**Selecting from crystals that contain germanium by formation energy**

We search 10 crystals that contain germanium for a formation energy of -0.3783 eV/atom within 0.0700 eV/atom, calculating each candidate separately with MACE-MPA-0 in MACE 0.3.16. The table below shows the volume per atom of each candidate, as found in earlier calculations.

| candidate | structure | volume per atom (Å³) |
|---|---|---|
| Ge9Sn | R3m | 24.5 |
| Pd2SiGe | Pmm2 | 15.0 |
| GeSnSe4 | Cmmm | 26.3 |
| GeO2 | Pbca | 10.1 |
| Ge2SnAs | Pmm2 | 21.7 |
| Y3GeN3O2 | Fmm2 | 13.1 |
| ZrPdSi2Ge2 | C2 | 16.8 |
| VRuGe2 | Heusler | 14.2 |
| VW3Si4Ge4 | Imm2 | 14.2 |
| MgCdGe2As4 | P222_1 | 26.0 |

The search draws on a trend from earlier results: crystals that contain germanium with a larger volume per atom mostly have a higher formation energy.

We start with Ge9Sn, whose formation energy comes out as 0.0228 eV/atom. Too high, so we choose Ge2SnAs, whose volume per atom is smaller at 21.7 Å³. Its result is 0.1663 eV/atom. With Ge2SnAs, the value moves away from the target, which shows that the volume per atom is not the only factor at work. To bring the value down, the next candidate is ZrPdSi2Ge2, with a smaller volume per atom of 16.8 Å³. It gives -0.2186 eV/atom. A linear estimate through the last two results gives a volume per atom of about 14.8 Å³ for the target. Pd2SiGe, at 15.0 Å³, comes closest among those left and yields -0.4251 eV/atom. With this result inside the tolerance, the search is complete.